# How I found the biaxial strain in the (001) plane for a chosen strain normal to the plane in SrSnO3 (I4/mcm)

Here the goal is a strain normal to the plane of 1.0 % for SrSnO3 (I4/mcm), to within 0.2 %, by adjusting the biaxial strain in the (001) plane. I did the calculations with PBEsol in VASP 6.6.1. Keep in mind that I can only compute at -3, -1.5, +1.5 and +3 %.

My first run was at +1.5 %, which gives -0.9 %. The result so far is too low, and a crystal that is stretched in a plane usually gets thinner across it. That points to -1.5 %, and the run there gave 1.1 %.

That is within the tolerance, so I stopped there. Between the runs, an interpolation puts exactly 1.0 % at about -1.35 %.